Search among crystals of space group Cm by minimum direct gap

Among 10 crystals of space group Cm, the aim is a minimum direct gap of 3.5 eV within 0.1 eV. Candidates are calculated one after another with PBEsol in SIESTA. The following table lists the known mean atomic mass of every candidate.

| candidate | mean atomic mass (u) |
|---|---|
| Al2AsN | 35.72 |
| MgZnSi2O6 | 24.18 |
| Zn2CdSe2S | 72.20 |
| Sc3GaO6 | 30.06 |
| Al7BN8 | 19.48 |
| CaZn3O4 | 37.53 |
| MgZnGe2O6 | 33.09 |
| MgZnSn2O6 | 42.31 |
| Mg2ZnCdTe4 | 92.10 |
| YSc5GaN7 | 34.39 |

For crystals of space group Cm, earlier results point to a trend: a higher mean atomic mass mostly comes with a smaller minimum direct gap. The choice of candidates follows it.

1. The first candidate is MgZnGe2O6, with a minimum direct gap of 1.7 eV.
2. Too low. Moving to a lower mean atomic mass, the next choice is Al7BN8 (19.48 u), which yields 4.1 eV.
3. According to a straight line through the last two results, the target corresponds to a mean atomic mass near 22.88 u. MgZnSi2O6, whose mean atomic mass of 24.18 u is closest among those left, yields 3.5 eV.

Since the result falls within the tolerance of the target, this crystal is the answer and the search ends.